The question addressed here is at which thickness of a film with (10-11) faces the band gap of CdTiO3 (R-3) comes to 2.681 eV, allowing a deviation of 0.020 eV. Calculations with PBEsol, run in the unnamed code, are used to answer it. Runs can be carried out at 4.3, 8.7, 13 and 17.3 Å and at no other settings.

The initial run is made at 17.3 Å and gives 2.808 eV.

The search began at one end of the settings, where the result turned out too high. Only one direction was left open after that, and the following run, at 13 Å, gave 2.788 eV.

Since the last change helped but did not go far enough, the next calculation is placed at 8.7 Å, beyond the previous setting. It gives 2.688 eV.

As this lies within the tolerance of the target, the search ended at this point.

For reference, the following table gives each of these runs in the sequence in which they were performed.

```
thickness (Å)	band gap (eV)
17.3	2.808
13	2.788
8.7	2.688
```